Calculations with PBE in the unnamed code are used to search 15 crystals that contain copper for one whose net spin moment per atom comes to 0.39 μB, allowing a deviation of 0.02 μB, with one candidate calculated at a time. For each of the candidates, the mean nearest-neighbour distance is known from previous calculations, as summarised in the table that follows.

\begin{tabular}{lrr}
\hline
candidate & structure & mean nearest-neighbour distance (Å) \\
\hline
Mn3Cu3AsP2 & P-62m & 2.3821 \\
Al2CuHgO4 & P-6m2 & 1.9571 \\
BaCu2GeO4 & P-3m1 & 1.9308 \\
Mg4CuO5 & R-3m & 2.1225 \\
AlInCu2F8 & Immm & 1.9497 \\
Li2CuWMoO8 & P1 & 1.8689 \\
Co3Cu3Sn2 & R-3m & 2.5346 \\
CoNi2Cu3Rh2 & Fmm2 & 2.5524 \\
Cu2AgF4 & Cmmm & 2.0409 \\
Co4Cu7Si & P-43m & 2.3453 \\
ZnCuO2 & P-4m2 & 1.9847 \\
Ni3Cu3Ir2 & P2/c & 2.5225 \\
FeCuRh2F12 & P-1 & 1.9557 \\
ErCuAs2 & P4/nmm & 2.6859 \\
FeCuSn2O6 & R3 & 2.0327 \\
\hline
\end{tabular}

Earlier results for crystals that contain copper show that those with a larger mean nearest-neighbour distance mostly have a larger net spin moment per atom, and this trend guides the choice of candidates.

For the first candidate, Li2CuWMoO8, the result is 0.08 μB.

With the value too low, the next choice is Mg4CuO5, which has a larger mean nearest-neighbour distance of 2.1225 Å and gives 0.10 μB.

This falls short of the target, and the search therefore turns to a crystal with a larger mean nearest-neighbour distance, namely Mn3Cu3AsP2 (2.3821 Å). Its result is 1.01 μB.

The result lies above the target, so the next candidate should have a smaller mean nearest-neighbour distance. This is Co4Cu7Si, whose mean nearest-neighbour distance is 2.3453 Å, and it yields 0.38 μB.

This crystal is therefore the one that was sought, and the search ends here.